The aim is to find the biaxial strain in the (100) plane at which La2ScAlO6 (I4/m) has a band gap of 3.438 eV, to within 0.006 eV. Calculations were carried out with PBEsol in VASP. The setting may take the values 0, +0.5, +1 and +1.5 % and no others.

The value obtained at 0 %, the starting point, is 3.454 eV.

The value from the first run, taken at an end of the range, was too high. Since the search cannot go further in that direction, it proceeds to +1 %, where the value is 3.396 eV.

The last two runs, joined by a straight line, point to approximately +0.28 %. At +0.5 %, the closest available setting, the value is 3.424 eV.

The target of 3.438 eV lies between the results for 0 % and +0.5 %, which are neighbouring settings, but neither result falls within the tolerance. The closer of the two is +0.5 %, with 3.424 eV. Linear interpolation between the two results places the target at about +0.27 %.